A search among iodine vacancies in crystals that contain iodine for a target defect formation energy

Calculations with PBEsol in the unnamed code are used to find, among 10 iodine vacancies in crystals that contain iodine, a crystal with a defect formation energy of 2.54 eV, within 0.05 eV. The candidates are treated one at a time. Earlier calculations provide the outward shift of the neighbours for every candidate. These values are collected below.

```json
[
  {"candidate": "BaScIO2", "crystal structure": "Cmcm", "defect": "I vacancy, cell of 29 atoms", "mean outward shift of neighbours (Å)": -0.02},
  {"candidate": "La2Al2I", "crystal structure": "P6_3/mmc", "defect": "I vacancy, cell of 39 atoms", "mean outward shift of neighbours (Å)": -0.07},
  {"candidate": "Cs3RbI2Br2", "crystal structure": "R-3m", "defect": "I vacancy, cell of 31 atoms", "mean outward shift of neighbours (Å)": -0.02},
  {"candidate": "K3I2Cl", "crystal structure": "C2/m", "defect": "I vacancy, +2.4% biaxial strain in the (11-20) plane, cell of 23 atoms", "mean outward shift of neighbours (Å)": -0.02},
  {"candidate": "Cs4ZrHfI12", "crystal structure": "R-3m", "defect": "I vacancy (next to 1 Hf), cell of 35 atoms", "mean outward shift of neighbours (Å)": 0.36},
  {"candidate": "CuAgI2", "crystal structure": "P3m1", "defect": "I vacancy (next to 1 Ag and 3 Cu), cell of 35 atoms", "mean outward shift of neighbours (Å)": 2.33},
  {"candidate": "Mg2AsI", "crystal structure": "P3m1", "defect": "I vacancy, −0.75% biaxial strain in the (0001) plane, cell of 35 atoms", "mean outward shift of neighbours (Å)": -0.63},
  {"candidate": "MgI2", "crystal structure": "–", "defect": "I vacancy, sheet, cell of 35 atoms", "mean outward shift of neighbours (Å)": -0.06},
  {"candidate": "LaBi2IO4", "crystal structure": "P4/mmm", "defect": "I vacancy, cell of 31 atoms", "mean outward shift of neighbours (Å)": 0.00},
  {"candidate": "MgCdI4", "crystal structure": "–", "defect": "I vacancy (next to 2 Cd and 1 Mg), sheet, cell of 35 atoms", "mean outward shift of neighbours (Å)": 0.33}
]
```

As earlier results for iodine vacancies in crystals that contain iodine show, those with a larger outward shift of the neighbours mostly have a lower defect formation energy, and this relationship informs the order in which candidates are examined.

1. Starting with the I vacancy in Mg2AsI, the calculated defect formation energy is 3.37 eV.
2. The result is above the target, which points to a crystal with a larger outward shift of the neighbours. For the I vacancy in Cs4ZrHfI12, with an outward shift of the neighbours of 0.36 Å, the value obtained is 2.52 eV.

The result matches the target of 2.54 eV within the tolerance, so this crystal is identified as the one sought.